Locating a crystal with a given mean nearest-neighbour distance among crystals with the rock-salt structure

Which of 11 crystals with the rock-salt structure has a mean nearest-neighbour distance of 3.108 Å, to within 0.030 Å? The mean nearest-neighbour distance is calculated for one candidate at a time, with optB88-vdW in CP2K.

We already know the mean atomic mass of all the candidates. The values are listed below.

| candidate | mean atomic mass (u) |
|---|---|
| NaF | 20.99 |
| LaAs | 106.92 |
| HgSe | 139.78 |
| NaCl | 29.22 |
| AlP | 28.98 |
| NaBr | 51.45 |
| PbTe | 167.40 |
| YS | 60.48 |
| TaC | 96.48 |
| CdSe | 95.69 |
| TiSi | 37.98 |

To guide the choice, we rely on earlier results for crystals with the rock-salt structure: where the mean atomic mass is higher, the mean nearest-neighbour distance is mostly larger as well.

Our first candidate, NaCl, gives 2.812 Å. This is too low, so the next candidate should have a higher mean atomic mass: NaBr, with 51.45 u. It gives 2.985 Å. The last two results, joined by a straight line, point to a mean atomic mass near 67.26 u. We therefore try YS (60.48 u), the nearest remaining candidate, and obtain 2.756 Å. The result for YS moved away from the target, against the rule of thumb, so the mean atomic mass is not all that matters. The search continues. To bring the value up, we pick a crystal with a higher mean atomic mass: LaAs, at 106.92 u. This gives 3.105 Å. This crystal meets the requirement, so no further candidates need to be checked.